Matching a target maximum zone-centre phonon frequency without LO shift within crystals of two elements

We are looking for a crystal among 12 crystals of two elements with a maximum zone-centre phonon frequency without LO shift of 238.3 cm⁻¹, give or take 10.0 cm⁻¹. Each candidate is calculated in turn with r2SCAN+D4 in the unnamed plane-wave code. Earlier calculations give the volume per atom for each candidate:

```
candidate	volume per atom (Å³)
CdS (wurtzite)	25.11
BiO2 (C2/c)	14.08
CaBr2 (Pnnm)	32.45
SrO (rock salt)	17.06
GaS (Pnnm)	22.11
ZnS (zinc blende)	19.36
Sb2Te3 (R-3m)	33.07
GaP (R-3m)	20.11
KCl (rock salt)	30.80
AcCl3 (P6_3/m)	28.59
CdS (zinc blende)	25.10
In2Te5 (I4/m)	34.94
```

To choose among the candidates, we lean on earlier results for crystals of two elements. In those, a larger volume per atom mostly came with a lower maximum zone-centre phonon frequency without LO shift. The first candidate, BiO2, gives 661.4 cm⁻¹. To bring the value down, we choose a crystal with a larger volume per atom, namely Sb2Te3 (33.07 Å³). The result is 173.0 cm⁻¹. A linear estimate based on the last two results lands at a volume per atom of about 30.53 Å³. The nearest remaining candidate, KCl (30.80 Å³), gives 148.7 cm⁻¹. The result for KCl moved away from the target, against the rule of thumb, so the volume per atom is not all that counts here. We carry on with the search. Since that falls short, we go for a smaller volume per atom. CdS (wurtzite), with a volume per atom of 25.11 Å³, gives 300.1 cm⁻¹. Drawing a straight line through the last two points, the target should be near a volume per atom of 27.43 Å³. We take AcCl3 (28.59 Å³), the nearest one left, and get 247.2 cm⁻¹. This crystal meets the target of 238.3 cm⁻¹ within the tolerance, and the search ends.